Problem: find one of 8 crystals of space group P4/mbm with a band gap of 2.770 eV, allowing 0.100 eV. Calculations use PBEsol in GPAW, one candidate at a time. Before the calculations, each structure was relaxed using r2SCAN. Each candidate's mean atomic mass, known in advance, is given below.

```
candidate  mean atomic mass (u)
Cs3PtF5                    76.5
Hf3Si2                    118.3
Cs3NiF5                    61.4
Zr2TaGe2                  101.7
Zr2WSi2                    84.5
Cs3CuF5                    61.9
Sr2ZrSnO6                  48.1
Cs3PdF5                    66.7
```

For crystals of space group P4/mbm, earlier results indicate that the band gap is mostly smaller where the mean atomic mass is higher. The choice of candidates follows this trend.

We begin with Cs3CuF5 and obtain 1.292 eV.

The result is below target, so a lower mean atomic mass is called for. Sr2ZrSnO6 has 48.1 u and comes out at 2.769 eV.

This crystal is the one sought, and the search ends.